# Search for a target band gap among crystals of space group Pm that contain oxygen

The target was a band gap of 5.21 eV, within 0.10 eV, and the candidates were 13 crystals of space group Pm that contain oxygen. I calculated them one at a time with G0W0@PBE in VASP. Before these runs, the structures had already been relaxed with PBE. I already had the mean atomic mass for all candidates:

| candidate | mean atomic mass (u) |
|---|---|
| Li2H2SO | 10.7 |
| MgZn2CdO4 | 41.4 |
| TaNbO5 | 50.6 |
| MgZn3O4 | 35.6 |
| ZrSi2GeO8 | 29.0 |
| RbNaH2O2 | 23.7 |
| Mg2ZnCdO4 | 36.3 |
| TiSi2SnO8 | 29.2 |
| SiGeSn2O8 | 38.8 |
| BaSrTi2O6 | 41.7 |
| Na2H2SO | 16.0 |
| YGaH2O4 | 28.1 |
| HfMoO5 | 50.6 |

Earlier results for crystals of space group Pm that contain oxygen showed that those with a higher mean atomic mass mostly had a smaller band gap, so I used that to guide the choice.

The search began with HfMoO5, for which I got 1.83 eV.

That was too low, so I took a crystal with a lower mean atomic mass next: RbNaH2O2, with a mean atomic mass of 23.7 u. It gave 5.25 eV.

That was within the tolerance of the target, so this crystal was the one I was looking for.